Finding the pressure that gives TaNbCo6 (P4/mmm) a wanted mean nearest-neighbour distance

The task: find the pressure at which TaNbCo6 (P4/mmm) has a mean nearest-neighbour distance of 2.527 Å, to within 0.003 Å. Each run is a PBE calculation in VASP. Keep in mind that runs can be done at 0, 4, 8, 12 and 16 GPa and nowhere in between.

We start at 0 GPa and get 2.567 Å. Because pressure usually brings the atoms closer together, a value that is too high points to 4 GPa. That run gives 2.553 Å. From the last two runs, a linear estimate puts the target at about 11.4 GPa. At 12 GPa, the nearest available setting, the result is 2.528 Å. That is close enough to 2.527 Å, so we stop.